Selecting from crystals that contain europium by maximum atomic spin moment

Which of 10 crystals that contain europium has a maximum atomic spin moment of 6.45 μB? A deviation of up to 0.01 μB is accepted. The maximum atomic spin moment is computed with LDA in VASP, for one crystal after another. The following table lists the volume per atom of each candidate. These values come from earlier calculations.

\begin{tabular}{lr}
\hline
candidate & volume per atom (Å³) \\
\hline
Eu2TiO4 (I4/mmm) & 12.58 \\
EuTi2PbO6 (I-42m) & 11.51 \\
EuMg2Cu9 (P6\_3/mmc) & 13.76 \\
EuRu4P12 (Im-3) & 14.97 \\
EuZnSiSe4 (Ama2) & 23.59 \\
EuSi6 (Cmcm) & 17.86 \\
BaEuTi2O6 (I-42m) & 11.77 \\
EuCuP (P6\_3/mmc) & 17.90 \\
EuScAl8 (C2/m) & 18.93 \\
LaEuGe4 (P6/mmm) & 21.96 \\
\hline
\end{tabular}

Earlier results for crystals that contain europium show that those with a larger volume per atom mostly have a larger maximum atomic spin moment. This guides the choice of candidates.

EuCuP is calculated first. It gives 6.52 μB. The result lies above the target. The search moves to a smaller volume per atom. The next candidate is Eu2TiO4, with 12.58 Å³. It yields 6.50 μB. The value is too high. EuTi2PbO6 is calculated next, because its volume per atom of 11.51 Å³ is smaller. The result is 6.43 μB. The last two results define a straight line in volume per atom. This line meets the target near 11.82 Å³. BaEuTi2O6 is nearest to that, at 11.77 Å³, and gives 6.45 μB. This is the crystal the search was looking for. It was found after four runs.